**Finding the biaxial strain in the (111) plane that gives BaZrO3 (cubic perovskite) a chosen volume per atom**

The question is at which biaxial strain in the (111) plane the volume per atom of BaZrO3 (cubic perovskite) reaches 14.641 Å³, within 0.030 Å³. Calculations with PET-MAD-S 1.6 in UPET are used to answer it. No settings other than -1, 0, +1 and +2 % can be run.

A first run at 0 % gives 14.842 Å³. Because stretching a crystal usually gives it more volume, the search can respond to a value that is too high in a definite way. It continues with −1 %. That run gives 14.652 Å³. The target of 14.641 Å³ is thus met within the tolerance. The search ends after two runs.